Finding the share of Se replaced by S that gives ZnIn2Se4 (P-42m) a chosen transverse speed of sound

Which share of Se replaced by S gives ZnIn2Se4 (P-42m) a transverse speed of sound of 2.230 km/s? The tolerance is 0.020 km/s. Runs with PBEsol in VASP settle this. The permitted settings are 0, 25, 50, 75 and 100 %. Runs at other settings are not possible.

A first calculation at 100 % yields 2.296 km/s.

The opening run used the extreme setting at one end. Its value lay above the target. The remaining candidates all lie on one side of it. Of these, 75 % comes next. It yields 2.182 km/s. The results for 75 % and 100 % straddle 2.230 km/s. The two settings are neighbours, so no setting lies between them. Neither result is close enough. The closest setting is 75 %, with a value of 2.182 km/s. The target would be reached at about 86 % on a straight line.